This section describes a search: at which biaxial strain in the (001) plane does the volume per atom of LaNiSi (I4_1md) come to 19.8 Å³, within 0.1 Å³? The calculations were done with r2SCAN, using VASP. Keep in mind that calculations can be run only at -4.5, -3, -1.5 and 0 %, so the answer has to be one of these settings.

The search begins at -4.5 %, with a result of 19.5 Å³. The result so far is too low, and stretching a crystal usually gives it more volume. On that basis the search continues with -3 %, which returns 19.8 Å³. This meets the target of 19.8 Å³ within the tolerance, so no further runs are needed.